Which of 8 crystals of four elements has an effective hole mass of 0.879 mₑ, within 0.030 mₑ? To find out, I calculated the effective hole mass of the candidates one at a time with LDA in FLEUR MaX-R8.1. The crystal structures had been relaxed beforehand with r2SCAN+D3(BJ). The following table gives the minimum direct gap of the candidates, taken from earlier calculations.

```
candidate	structure	minimum direct gap (eV)
Sb2TeSeS	R3m	0.7
GaInSeS	P6_3mc	0.7
WMoSe2S2	P-6m2	0.6
Na2CaH2Cl2	P4/mmm	2.3
W2Te2SeS	P3m1	1.1
La2SeCl2F2	R-3m	2.5
ZrSn3Se4S4	P-3m1	0.9
BiSbTeSe2	R3m	0.5
```

To choose the next candidate, I relied on earlier results for crystals of four elements: those with a larger minimum direct gap mostly show a larger effective hole mass.

Starting with WMoSe2S2, I obtained an effective hole mass of 0.796 mₑ.

This value is too low. A larger minimum direct gap was called for, so I chose ZrSn3Se4S4, at 0.9 eV, which gave 0.549 mₑ.

Against the rule of thumb, ZrSn3Se4S4 took the value away from the target, which shows that the minimum direct gap is not all that counts. The search continued from there. To bring the value up, the next crystal needed a larger minimum direct gap. I took Na2CaH2Cl2, with 2.3 eV, and the result was 1.044 mₑ.

Since this exceeds the target, I turned to a crystal with a smaller minimum direct gap, namely W2Te2SeS (1.1 eV), and obtained 0.859 mₑ.

This is the crystal I was looking for, so the search ends here.